# Which share of Zn replaced by Mg gives ZnO (wurtzite) the transverse speed of sound we want

Take ZnO (wurtzite). Which share of Zn replaced by Mg gives it a transverse speed of sound of 2.69 km/s, to within 0.05 km/s? We'll find out by running PET-OMAD-S in UPET. We can't pick any setting we like. We can run at 0, 25, 50, 75 and 100 %, and only there.

The first run is at 0 %, and it gives 2.59 km/s. The first run used the extreme setting. Its value came out too low. That leaves one direction. We try 50 % and get 3.10 km/s. We know it's between 0 % and 50 %. Try 25 %. That gives 2.83 km/s. No setting hits the target. 2.69 km/s falls between the results of 0 % and 25 %, which are neighbours. Both miss the tolerance. 0 % comes closest, at 2.59 km/s. Drawing a line between them, we would hit the target near 10 %.